## Identification of a crystal with the required mean nearest-neighbour distance among crystals that contain germanium

Which of 11 crystals that contain germanium has a mean nearest-neighbour distance of 1.8742 Å, within 0.0200 Å? Candidates are calculated one after another with HSE06 in the unnamed code.

The mean atomic mass, already known for each candidate, is listed below.

\begin{tabular}{lrr}
\hline
candidate & structure & mean atomic mass (u) \\
\hline
SrGeF6 & Fm-3m & 34 \\
W6Si2Ge & P-62m & 137 \\
SrGeO3 & cubic perovskite & 42 \\
VMoSi2Ge2 & Aem2 & 58 \\
Pt4GeS5 & R-3m & 101 \\
Ta2Co4Si3Ge & Amm2 & 75 \\
PdGe & zinc blende & 90 \\
Sc2Ga4FeGe2 & I4/mmm & 63 \\
Ge2As2O & Cmc2\_1 & 62 \\
MgCu2GeTe4 & I-42m & 92 \\
VGeS4 & I4\_1md & 42 \\
\hline
\end{tabular}

The choice is guided by a trend seen in earlier results for crystals that contain germanium: the mean atomic mass and the mean nearest-neighbour distance mostly rise together.

A mean nearest-neighbour distance of 2.5013 Å is obtained for Pt4GeS5, the first candidate. This is too high, so a crystal with a lower mean atomic mass is taken next: SrGeO3, with 42 u. It gives 2.0556 Å. Since the value is too high, SrGeF6 is calculated next for its lower mean atomic mass of 34 u. The result is 1.8753 Å. The search among the crystals ends here, since this one fulfils the condition.